Selecting among films with (010) faces by ionisation energy

Using LDA in SIESTA, we calculate the ionisation energy of 12 films with (010) faces one by one until a value of 5.4 eV, within 0.1 eV, is found. The geometries entering these calculations had been relaxed with PBEsol.

The band gap of each candidate is known from earlier calculations and is listed below.

```
candidate	crystal structure	film	band gap (eV)
BaSrCuO3(010)	Imm2	8.1 Å	0.6
Mg4TeSe3(010)	Cm	6.5 Å	2.7
HfSnO4(010)	Cmmm	6.8 Å	2.5
Ge2TeS(010)	Cm	4.0 Å	0.8
HfZn2SnO6(010)	P2_1/c	10.7 Å	1.8
SiGeN2O(010)	Cc	11.3 Å	2.4
CsPbBr3(010)	Pnma	4.5 Å	3.8
MgZn3O4(010)	Cm	6.5 Å	2.0
Hg4TeSeS2(010)	Cm	8.6 Å	0.9
MgSiP2(010)	Pna2_1	4.0 Å	1.6
PdPtTe4(010)	P2_1/c	6.8 Å	0.2
AlGaInSb3(010)	Imm2	4.4 Å	0.9
```

For films with (010) faces, earlier results indicate that the ionisation energy is mostly higher where the band gap is larger. This trend guides the search.

1. We start with CsPbBr3(010), which gives 6.3 eV.
2. This is above the target, so a crystal with a smaller band gap is next: Mg4TeSe3(010), with 2.7 eV. It gives 6.1 eV.
3. Being above the target, the result calls for a smaller band gap. The next candidate, MgZn3O4(010) at 2.0 eV, gives 6.2 eV.
4. The result for MgZn3O4(010) does not follow the expected trend and moves away from the target. The band gap is therefore not the sole influence, and further candidates are calculated. Since the result exceeds the target, the next candidate has a smaller band gap. This is MgSiP2(010) (1.6 eV), which gives 5.9 eV.
5. To lower the result, we select Hg4TeSeS2(010), with a smaller band gap of 0.9 eV. Its value is 5.4 eV.

This crystal is therefore the one sought, found after five runs.